At which share of In replaced by Ga does the lattice parameter a of InTe (I4/mcm) come to 8.410 Å, within 0.020 Å? This is determined here with MACE-MPA-0 calculations carried out in MACE. For this question, the available settings are 0, 25, 50, 75 and 100 %. Runs at any setting in between cannot be made.

The initial run is made at 25 % and gives 8.474 Å.

The value lies above the target. Since one run alone does not indicate the direction to take, a second calculation is done at 0 %, which gives 8.612 Å.

The last step went in the wrong direction, so the next run is made on the other side, at 75 %. It gives 8.361 Å.

By a linear estimate from the two most recent runs, the target lies at about 60 %. The calculation at the nearest available setting, 50 %, gives 8.419 Å.

The value now agrees with the target of 8.410 Å within the tolerance, and the search is complete after four runs.